Which biaxial strain in the (10-10) plane puts the density of CrInO3 (R3c) at 6.26 g/cm³, allowing 0.01 g/cm³ either way? Runs with PBE in Quantum ESPRESSO provide the answer. Runs were possible at a fixed set of values, namely -2, -1, 0, +1 and +2 %.

The first run, at 0 %, gives 6.34 g/cm³. The value stands too high at this point. Because stretching a crystal usually lowers its density, the right move is clear. The search goes to +1 %. There it finds 6.26 g/cm³. That counts as a match for 6.26 g/cm³. The search stops after two runs.